Surface energy screening of films with (0001) faces against a target value

Among 10 films with (0001) faces, one is sought whose surface energy equals 0.667 J/m² to within 0.060 J/m². Calculations with CHGNet 0.3.0 in the chgnet package are made for a single candidate at a time. The candidates and their mean nearest-neighbour distance, as obtained in earlier calculations, are tabulated below.

\begin{tabular}{lrrr}
\hline
candidate & crystal structure & film & mean nearest-neighbour distance (Å) \\
\hline
Tl(0001) & hcp & 8.3 Å & 3.47 \\
Fe2O3(0001) & R-3c & 8.8 Å & 1.94 \\
Fe3Mo(0001) & P6\_3/mmc & 6.1 Å & 2.50 \\
Mg2Au3(0001) & P-3m1 & 11.2 Å & 2.74 \\
NbGe2(0001) & P6\_222 & 11.4 Å & 2.69 \\
Fe3Co2(0001) & R-3m & 12.3 Å & 2.39 \\
Ti2O3(0001) & R-3c & 9.3 Å & 1.94 \\
Cs(0001) & hcp & 4.4 Å & 5.52 \\
Mn3Sn(0001) & P6\_3/mmc & 4.3 Å & 2.69 \\
Ir(0001) & hcp & 11.1 Å & 2.68 \\
\hline
\end{tabular}

Earlier results for films with (0001) faces show that those with a larger mean nearest-neighbour distance mostly have a lower surface energy, and this guides the choice of candidates. Starting with Cs(0001) gives a surface energy of 0.011 J/m². With the value below the target, a candidate with a smaller mean nearest-neighbour distance is needed, and Tl(0001) (3.47 Å) gives 0.182 J/m². Since the result is below the target, Ir(0001) is chosen next for its smaller mean nearest-neighbour distance of 2.68 Å. Its result is 1.704 J/m². With the value above the target, a candidate with a larger mean nearest-neighbour distance is needed, and Mg2Au3(0001) (2.74 Å) gives 0.136 J/m². The value falls short of the target, so the next candidate should have a smaller mean nearest-neighbour distance. NbGe2(0001), at 2.69 Å, gives 0.702 J/m². The result is within tolerance of the target, which identifies this as the crystal sought.